### Picking a crystal from crystals of space group P4/mmm by its minimum direct gap

This page records a search among 10 crystals of space group P4/mmm for a minimum direct gap of 8.01 eV (tolerance 0.20 eV). Calculations were done one by one with r2SCANh in VASP. Structure relaxation was done earlier with PBE, and I kept those structures here.

The table below lists the mean atomic mass of each candidate, which was already known.

| candidate | mean atomic mass (u) |
|---|---|
| Hf2TiPb3O9 | 78.03 |
| Na2ClF | 25.11 |
| Rb5ICl4 | 69.60 |
| NaLuBiI | 133.46 |
| Li2ClF | 17.08 |
| TiSnPb2O6 | 67.70 |
| Ag2ClF | 67.55 |
| ScAlN2 | 24.99 |
| K2ClF | 33.16 |
| NaLaBiI | 124.44 |

For crystals of space group P4/mmm, earlier results point to a pattern: a higher mean atomic mass usually comes with a smaller minimum direct gap. That is what I went by here.

I started with Ag2ClF, which gives 3.62 eV.

That is too low, so next is a crystal with a lower mean atomic mass: Li2ClF, with 17.08 u. It gives 8.11 eV.

This is the crystal I was looking for, so the search ends here.